The question here is which thickness of a film with (10-10) faces gives NbW2 (CdI2 type) a mean nearest-neighbour distance of 2.635 Å, within 0.009 Å. I calculated it with PBEsol in GPAW 26.7.0. I have 3.9, 7.8, 11.7 and 15.6 Å to choose from when setting up runs, and nothing in between.

I started at 7.8 Å, which gives 2.589 Å. Too low so far. With only one point the direction is unclear, so the second run is at 11.7 Å, giving 2.640 Å. That is within the tolerance, so the search ends here.